The task was to find, among 14 crystals of space group P1, one whose formation energy was -1.68 eV/atom within 0.07 eV/atom. Candidates were calculated one at a time with r2SCAN+D3(BJ) in the unnamed plane-wave code. The known mean atomic mass of all candidates is given below.

| candidate | mean atomic mass (u) |
|---|---|
| Y5In3O12 | 49.0 |
| GeSn3Se2S6 | 64.9 |
| BeCu2GeTe3Se | 83.8 |
| Zr4Se5S3 | 71.3 |
| TaMo4Se10 | 90.3 |
| AlInSO2 | 41.2 |
| Ti3Te4S2 | 79.8 |
| GaAg2BSe3S | 70.7 |
| GaAg2BSeS3 | 58.9 |
| GaIn2Se3 | 89.4 |
| Al3GaTe10 | 101.9 |
| AlGa3Te10 | 108.0 |
| Zr4Se3S5 | 63.5 |
| AsTeS2 | 66.7 |

For crystals of space group P1, a higher mean atomic mass had mostly come with a higher formation energy in earlier results, so the search followed that trend.

The formation energy of Al3GaTe10, the first candidate, was -0.35 eV/atom. Since the result was too high, we chose Zr4Se5S3, with a lower mean atomic mass of 71.3 u. It gave -1.61 eV/atom. It met the target of -1.68 eV/atom, so no further crystals were examined.